We look for the thickness of a film with (11-20) faces that brings the mean nearest-neighbour distance of NaGeN (P6_3mc) to 2.078 Å, to within 0.003 Å, calculating with PET-OMat-S in UPET. The settings available for the runs were 4.7, 6.2, 7.8 and 9.3 Å, and no others.

We start at 7.8 Å, which gives 2.071 Å.

The value is below the target. With only one run we cannot tell which direction helps, so we try 9.3 Å as well, which gives 2.080 Å.

That is close enough to the target of 2.078 Å, and the search stops after two runs.